To find out at which strain along [0001] under uniaxial stress the transverse strain of NaLiTa2O6 (R3) equals -0.19 % to within 0.04 %, a series of MACE-MPA-0 calculations was run in MACE 0.3.16. Only the settings -1.5, -0.75, +0.75 and +1.5 % were available for the runs.

At -1.5 %, the first calculation gives 0.39 %. Physics gives a clear hint here: a crystal that is stretched in one direction usually shrinks across it. With the value too high, the next setting to try was +0.75 %, and it produced -0.18 %. Since this result lies within the tolerance, the search was complete after two runs.